This section determines the biaxial strain in the (0001) plane at which the minimum direct gap of ZrNCl (R-3m) reaches 2.676 eV, within 0.030 eV. The question is answered by calculations with r2SCAN+D3(BJ) in VASP. The set of permitted settings comprises -4.5, -3, -1.5 and 0 % and nothing beyond these.

The first run, at 0 %, gives 2.459 eV.

At the limit of the range the value obtained was lower than required. The search therefore moves inward to -3 %, for which the calculation gives 2.750 eV.

The target lies between the results at -3 % and 0 %. The next run is therefore made at -1.5 %, between these two settings, and gives 2.591 eV.

Although the results for the adjacent settings -3 % and -1.5 % enclose the target of 2.676 eV, both lie outside the tolerance. Of the two, -3 % gives the closer value, 2.750 eV. On a linear interpolation the target would be reached at about -2.3 %.